This search looks for the pressure at which the lattice parameter a of KOs2S6 (Fd-3m) comes to 11.679 Å, to within 0.030 Å. r2SCAN calculations, run in VASP 6.6.1. Only 0, 2, 4 and 8 GPa are open for calculation.

First run at 0 GPa gives 11.958 Å. Current result: too high. Because pressure usually shortens the lattice parameters, 4 GPa is the setting to try next. The run gives 11.670 Å.

The target is met within tolerance after two runs. No further runs. An interpolation puts exactly 11.679 Å at roughly 3.87 GPa.